## Dependence of the in-plane stress of HfVO4 (Pc) on the biaxial strain in the (001) plane

I looked for the biaxial strain in the (001) plane at which the in-plane stress of HfVO4 (Pc) reaches -7.0 GPa, within 0.7 GPa, by calculating it with PET-OMat-S in UPET 0.3.1. Only -2, -1, +1 and +2 % can be used as settings.

A first run at +2 % results in 6.7 GPa. At this point the result was too high. It is known that more stretching needs more tensile stress, so the next run used +1 % and gave 3.5 GPa.

A straight line through the last two runs reaches the target at about -2.3 %. The nearest available setting is -2 %, which gives -7.2 GPa. This is within the tolerance of the target, so I stopped the search here.